Here the aim was a formation energy of −0.480 eV/atom, within 0.020 eV/atom, among 11 crystals of space group Cm. Each candidate was calculated in turn at the BEEF-vdW level in VASP 6.6.1. Below, the candidates are listed together with their volume per atom, taken from earlier calculations.

| candidate | volume per atom (Å³) |
|---|---|
| Cu4GeSnTe6 | 29.46 |
| Cu2HgSnTeSeS2 | 25.79 |
| V2Mo2Si7Ge | 13.40 |
| TaNbGa2O8 | 12.93 |
| TiW2CN2 | 10.20 |
| ZnCu2SnSe3S | 23.61 |
| TaW2CN2 | 10.64 |
| NiPd7B4 | 12.76 |
| TaNb2Al7Ni2 | 15.31 |
| ZnAg2SnSe3S | 26.98 |
| Cu4SiGeTe6 | 27.95 |

Among crystals of space group Cm, a larger volume per atom has mostly gone with a higher formation energy in earlier results. The search was guided by this relation. The first candidate, NiPd7B4, gives a formation energy of −0.185 eV/atom. Being too high, the value calls for a smaller volume per atom. For TiW2CN2, with 10.20 Å³, the result is −0.676 eV/atom. Following the linear estimate of about 11.22 Å³ for the volume per atom, the next candidate was TaW2CN2 (10.64 Å³), which yields −0.454 eV/atom. With the results in hand and the search rule applied, the wanted crystal is expected to have a volume per atom between 10.20 Å³ and 10.64 Å³. Among the candidates not yet tried, none lies in that range, and the search therefore ends here. The closest value was found for TaW2CN2, namely −0.454 eV/atom.